### Tuning the volume per atom of Ni3PtGe4 (Pm) through the share of Ni replaced by Co

Which share of Ni replaced by Co gives Ni3PtGe4 (Pm) a volume per atom of 14.518 Å³? A result within 0.020 Å³ counts as a hit. Runs are made with PET-OMat-S in UPET 0.3.1. Settings in between cannot be run. The allowed settings are 0, 33.3, 66.7 and 100 %.

At 33.3 %, the first run gives 14.370 Å³. The value is too low. To find the direction, we try 66.7 %. This gives 14.277 Å³.

The last step went the wrong way. So the next run is at 0 %, on the other side. It gives 14.519 Å³. This value is close enough to the target. No further runs are needed.

Here are all of these runs in one table. The first row is the earliest run.

\begin{tabular}{lr}
\hline
share replaced (\%) & volume per atom (Å³) \\
\hline
33.3 & 14.370 \\
66.7 & 14.277 \\
0 & 14.519 \\
\hline
\end{tabular}